# Lattice parameter a of Li3SeS2 (P4/mmm) as a function of pressure

This search looks for the pressure that gives Li3SeS2 (P4/mmm) a lattice parameter a of 2.747 Å, with a tolerance of 0.007 Å. All runs use PBE in VASP. The available settings are limited to 0, 5, 10, 15 and 20 GPa.

Starting at 10 GPa gives a value of 2.814 Å. So far the value was too high. The next setting, 15 GPa, lies on the side indicated by the fact that pressure usually shortens the lattice parameters. Its result was 2.769 Å. The change was in the right direction but too small. Going further, to 20 GPa, gives 2.732 Å. The target of 2.747 Å falls between the results of the neighbouring settings 15 GPa and 20 GPa. No setting lies between them, and neither result is within the tolerance. 20 GPa gives the closest value, 2.732 Å. Linear interpolation estimates the crossing at about 18.0 GPa.